Which of 12 crystals of space group P-42m has an effective hole mass of 0.27 mₑ, within 0.06 mₑ? I calculate the effective hole mass with PBE in VASP 6.6.1, one candidate at a time. Earlier calculations give the band gap of each candidate, listed in the table below.

```
candidate,band gap (eV)
In2HgS4,1.05
GeSnC6,0.85
Na2CuAgI4,1.77
Li2HgI4,1.63
Al4SbAsP2,0.58
MgZn6CdS8,1.95
MgZn2CdS4,1.97
CaLi2I4,4.05
ScAlGa2N4,2.40
ZnCdHg2S4,0.35
NaLaTi4Pb2O12,1.75
YAl2InN4,1.26
```

Earlier results for crystals of space group P-42m show that those with a larger band gap mostly have a larger effective hole mass. I use this to guide my choice.

1. First I calculate Na2CuAgI4, which gives 1.22 mₑ.
2. Since the value is too high, I choose a crystal with a smaller band gap, namely ZnCdHg2S4 at 0.35 eV. Its result is 0.14 mₑ.
3. From the last two results, a straight line suggests a band gap near 0.52 eV. I take Al4SbAsP2, the nearest of those left at 0.58 eV, and obtain 0.25 mₑ.

This candidate is the one I wanted, found after three runs.